We seek the share of Ba replaced by Sr at which Ba3TiMoO8 (R3m) has a mean nearest-neighbour distance of 1.928 Å (tolerance 0.002 Å). The mean nearest-neighbour distance is calculated with PBEsol, using GPAW. Restrict the search to 0, 33.3, 66.7 and 100 %, since these are the only settings at which runs can be carried out.

At 33.3 % the result is 1.949 Å.

The result is too high. To find the direction a second run is needed: at 66.7 % it gives 1.942 Å.

Right direction, but not far enough. The next run, at 100 %, gives 1.928 Å.

That is close enough to the target, so we stop here.